# Crystals of space group P-43m: screening by lattice parameter a

Which of these 10 crystals of space group P-43m reaches a lattice parameter a of 4.183 Å within 0.050 Å? Running them in turn with r2SCAN+D4 in the unnamed plane-wave code.

Known mean atomic mass for each candidate:

\begin{tabular}{lr}
\hline
candidate & mean atomic mass (u) \\
\hline
Zn3CdS4 & 54.60 \\
Al3BN4 & 18.47 \\
Cu3AsSe4 & 72.68 \\
ZnCd3S4 & 66.36 \\
AlIn3N4 & 53.43 \\
Al3BAs4 & 48.93 \\
Al3BP4 & 26.96 \\
Ga3InAs4 & 77.96 \\
Al3InN4 & 31.47 \\
Cu3AsS4 & 49.23 \\
\hline
\end{tabular}

Among crystals of space group P-43m, earlier results link a higher mean atomic mass to a larger lattice parameter a in most cases. The choice follows this.

1. Run 1 is Cu3AsS4. Its lattice parameter a comes out at 5.236 Å.
2. The value is too high. With a lower mean atomic mass of 18.47 u, Al3BN4 is next and gives 4.184 Å.

That matches the target of 4.183 Å. This is the crystal we looked for.